Search over the biaxial strain in the (001) plane for SiGeSn2 (P-4m2), target minimum direct gap 0.252 eV, tolerance 0.010 eV. Method r2SCAN+rVV10, program VASP 6.6.1. Only the following settings are open for runs: -1, -0.5, 0, +0.5 and +1 %.

Run 1, at -0.5 %, gives 0.366 eV. The value is above the target, and the direction is not yet known. Second run at 0 % gives 0.345 eV.

Same direction, further: run at +0.5 %, giving 0.258 eV. That meets the target 0.252 eV within tolerance. Search stopped after three runs.